This example searches among 10 films that contain lead. The goal is an electron affinity of 4.17 eV, within 0.05 eV. Each run calculates one candidate with LDA in Quantum ESPRESSO. The atomic positions and cells had already been relaxed with PBEsol.

Each candidate's band gap is known from earlier calculations and is shown in the table.

| candidate | crystal structure | film | band gap (eV) |
|---|---|---|---|
| RuPbO4(100) | P-42_1m | 4.7 Å | 0.24 |
| CdPbTe2(11-20) | R-3m | 8.8 Å | 0.44 |
| ZnPbS2(010) | Cm | 3.7 Å | 2.44 |
| Sn2PbTe3(001) | – | 10 Å, Sn at the surface | 0.30 |
| PbF2(111) | fluorite | 6.8 Å | 4.42 |
| Pb3TeSeS(110) | I4mm | 9.3 Å | 0.62 |
| PbS(001) | rock salt | 14.8 Å | 0.65 |
| Pb2TeS(11-20) | R-3m | 8.7 Å | 0.99 |
| BaSn2PbS4(010) | – | 12 Å, Pb at the surface | 1.68 |
| PbTe(110) | rock salt | 9.1 Å | 0.77 |

Earlier results for films that contain lead show that those with a larger band gap mostly have a smaller electron affinity. We use this to choose the next candidate. The search begins with ZnPbS2(010), which gives 3.32 eV. Too low. We move to a smaller band gap and choose Pb2TeS(11-20) (0.99 eV). This gives 3.92 eV. A linear estimate from the last two results gives a band gap of about 0.39 eV. Among the crystals left, CdPbTe2(11-20) is nearest, at 0.44 eV. There we get 4.49 eV. By a linear estimate, the target needs a band gap of about 0.75 eV. The nearest crystal left is PbTe(110), with 0.77 eV. Its value is 4.17 eV. So this is the crystal we wanted. The search took four runs.